The aim was to find the biaxial strain in its plane at which the band gap of Bi3SbTe6 (single layer) reached 0.87 eV, within 0.02 eV. This was answered with r2SCAN calculations in VASP 6.6.1. Relaxation of the structures had been done with PBEsol, ahead of the calculations listed here. Only the settings -3, -1.5, 0, +1.5 and +3 % were available for the runs.

A first run at 0 % gave 1.17 eV. The value was too high. With only one run, the direction was unknown, so a second run followed at +3 %, giving 0.86 eV. With this the target was reached within the tolerance. The search took two runs in total. Interpolated between the runs, exactly 0.87 eV would have been reached at about +2.90 %.